The aim is to find which of 12 crystals that contain molybdenum has a formation energy of -2.9839 eV/atom, within 0.0700 eV/atom. The formation energy is calculated for one candidate at a time with r2SCAN in VASP 6.6.1.

The following values of the mean nearest-neighbour distance come from earlier calculations on the candidates.

```
candidate	mean nearest-neighbour distance (Å)
Mo8N5 (P-4m2)	2.1075
WMo (R-3m)	2.7148
TaMo (Cmmm)	2.7473
NiMo (Pmma)	2.5834
TaWMo2As2P2 (Pmm2)	2.5002
HfAl2MoO8 (Cm)	1.8268
AlCuMo2Se8 (P2)	2.4468
NbMo3SiC3 (Immm)	2.2034
IrRu2MoO8 (Pm)	1.9432
TaPt2Mo5 (P-4m2)	2.5625
WMo (CsCl type)	2.7322
TiAlMo (half-Heusler)	2.6370
```

For crystals that contain molybdenum, earlier results link a larger mean nearest-neighbour distance with a higher formation energy in most cases. Candidates are picked on that basis. The search starts with WMo (R-3m), which gives 0.4334 eV/atom. Above target. Next is HfAl2MoO8, chosen for its smaller mean nearest-neighbour distance (1.8268 Å), with the result -3.0025 eV/atom. This crystal is the one that was looked for, and the search ends here.